I tried to determine the strain along [010] under uniaxial stress at which HfTi3O8 (C2/m) reaches a mean nearest-neighbour distance of 1.957 Å, allowing a deviation of 0.002 Å. All runs were done with PBEsol in VASP. The settings available to me were -3, -1.5, 0, +1.5 and +3 %, and no others.

At +1.5 %, where I began, the value came out as 1.968 Å. The value so far was too high. Since stretching a crystal usually moves its atoms apart, I moved to -1.5 %, which gave 1.948 Å. A straight line through the last two runs reaches the target at about -0.1 %. The nearest setting I could use was 0 %, and it gave 1.958 Å. The result is within the tolerance, which ended the search after three runs.

All of the runs from this section are summarised below in the order they were made.

\begin{tabular}{lr}
\hline
strain (\%) & mean nearest-neighbour distance (Å) \\
\hline
1.5 & 1.968 \\
-1.5 & 1.948 \\
0 & 1.958 \\
\hline
\end{tabular}